The question is at which strain along [001] under uniaxial stress the volume per atom of SnSb (rock salt) reaches 28.027 Å³, within 0.020 Å³. Calculations with LDA in SIESTA 5.4.2 answer it. Runs are available only at the following settings: -1, -0.5, 0, +0.5 and +1 %.

Starting at +1 % gives a value of 28.246 Å³. The result up to now is too high. The relevant fact is that stretching a crystal usually gives it more volume. This points toward +0.5 %. At +0.5 % the value is 28.138 Å³. A straight line through the two latest points reaches the target at roughly −0.01 %. The setting 0 % comes closest. The run there gives 28.033 Å³. The result matches the target of 28.027 Å³ within the tolerance. The search stops after three runs.

All runs described above appear in the following table. They are given in the order of execution.

```
strain (%),volume per atom (Å³)
1,28.246
0.5,28.138
0,28.033
```